Question: which of the 10 crystals that contain aluminium has a band gap of 3.001 eV, within 0.100 eV? I calculate the band gap with r2SCAN in the unnamed plane-wave code, one candidate at a time. I did not relax the structures with the method used for these numbers. They were relaxed with PBE first. The candidates with their known mean atomic mass:

\begin{tabular}{lrr}
\hline
candidate & structure & mean atomic mass (u) \\
\hline
Al4CoCu2Ir & Cmm2 & 60.8 \\
Al3In2As5 & C2 & 68.5 \\
TiNbAl2Co4 & R-3m & 53.8 \\
AlInO3 & R3c & 38.0 \\
AlInP2 & R3m & 50.9 \\
Al3Cu5 & P-6m2 & 49.8 \\
AlGa2N3 & P6\_3mc & 34.7 \\
Sc2Al3BN6 & Cm & 22.1 \\
VAlNi2O6 & R3 & 29.1 \\
Sc3Al2InN6 & Cm & 32.3 \\
\hline
\end{tabular}

For crystals that contain aluminium, earlier results suggest that the band gap is mostly smaller where the mean atomic mass is higher. I pick candidates on that basis.

First candidate: Al3Cu5. Its band gap comes out as 0.000 eV. The result is too low. Next is Sc2Al3BN6, with a mean atomic mass of 22.1 u, which is lower. It gives 2.989 eV. This crystal meets the target of 3.001 eV, and the search is over.